Tuning the Fermi velocity of MnNiPdPt (Pmmm) by pressure

The target is a Fermi velocity of 3.45 ×10⁵ m/s for MnNiPdPt (Pmmm), with a tolerance of 0.01 ×10⁵ m/s. We vary the pressure and compute each setting with PBE in VASP 6.6.1. The setup permits runs at 0, 4, 8 and 16 GPa. No intermediate or further settings enter the calculation.

We start at 0 GPa and obtain 3.49 ×10⁵ m/s.

The value from the first run is too high. That run used an extreme setting, so the search moves to the one side left open and tries 8 GPa. The result is 3.39 ×10⁵ m/s.

From a linear estimate through the last two points, the target lies at about 3.2 GPa. At the nearest setting, 4 GPa, we find 3.45 ×10⁵ m/s.

The result meets the target of 3.45 ×10⁵ m/s within the tolerance, so the search stops here.